For La2AgAu4Pb (R-3m), the mean nearest-neighbour distance depends on the biaxial strain in the (10-10) plane. Using PBE in GPAW 26.7.0, we search for the biaxial strain in the (10-10) plane that gives 2.991 Å, within 0.004 Å. Consider only -3, -2, -1 and 0 %, since runs at any other setting are not possible here.

The run at 0 % returns 3.071 Å. With the value too high, the next setting is chosen on the side indicated by the fact that stretching a crystal usually moves its atoms apart. This is -1 %, and the result is 3.049 Å.

Drawing a straight line through the last two results puts the target near -3.6 %. The closest setting available is -3 %. It gives 2.990 Å. The result is within the tolerance of the target value, so no further run is needed. The search took three runs.